Using GLLB-SC in GPAW, the band gap is calculated for one candidate after another, in order to find which of 9 crystals of space group C2/m reaches 0.877 eV within 0.200 eV. The geometries used here come from a relaxation carried out beforehand with r2SCAN.

The table below lists the mean atomic mass of each candidate, which is already known.

| candidate | mean atomic mass (u) |
|---|---|
| Mg2ZnCdSe4 | 68 |
| KCO2 | 21 |
| YAl3O6 | 27 |
| C | 12 |
| Na3In2CoO6 | 38 |
| SiSn3O8 | 43 |
| HfTi3O8 | 38 |
| HfTiSn2S8 | 60 |
| YScInN3 | 48 |

Among crystals of space group C2/m, the band gap has in earlier results mostly fallen as the mean atomic mass rises, and the search is guided accordingly.

The first candidate is KCO2, whose band gap comes out as 5.867 eV. Since the value is too high, a candidate with a higher mean atomic mass is chosen, namely HfTiSn2S8 (60 u). The calculation gives 0.924 eV. This crystal is therefore the one sought, and the search ends.